Goal: a surface energy of 0.74 J/m², within 0.02 J/m², among 9 films with (11-20) faces. Method: PET-OMAD-S+D3(BJ) in UPET 0.3.1, applied to one candidate after another. Previous calculations already give one property for each candidate. That property is the mean nearest-neighbour distance. The table shows it.

```
candidate	crystal structure	film	mean nearest-neighbour distance (Å)
Cd2TeSe(11-20)	P3m1	8.8 Å	2.626
Bi4Te3(11-20)	R-3m	4.5 Å	2.931
InN(11-20)	wurtzite	9.0 Å	2.109
Ga3In2P5(11-20)	R3m	5.9 Å	2.379
Ga2InAs2P(11-20)	P3m1	6.1 Å	2.412
In5SbAs4(11-20)	R3m	8.7 Å	2.632
AlIn2AsP2(11-20)	P3m1	4.1 Å	2.424
Al4InP5(11-20)	R3m	7.8 Å	2.344
GaP(11-20)	wurtzite	5.7 Å	2.315
```

Earlier results for films with (11-20) faces show a trend. Those with a larger mean nearest-neighbour distance mostly have a lower surface energy. We use this to guide the choice. We start with Al4InP5(11-20). The result is 1.18 J/m². Too high. The next choice is Cd2TeSe(11-20), whose mean nearest-neighbour distance is larger, at 2.626 Å. Its result is 0.44 J/m². The linear estimate from the last two results is a mean nearest-neighbour distance of about 2.512 Å. Among the remaining candidates, AlIn2AsP2(11-20) is nearest, with 2.424 Å. The result is 0.81 J/m². The search ends here without a match. From the results so far and the rule that guided the search, the wanted crystal should have a mean nearest-neighbour distance between 2.424 Å and 2.626 Å. None of the untried candidates has a mean nearest-neighbour distance in that range. The closest result was that of AlIn2AsP2(11-20), at 0.81 J/m².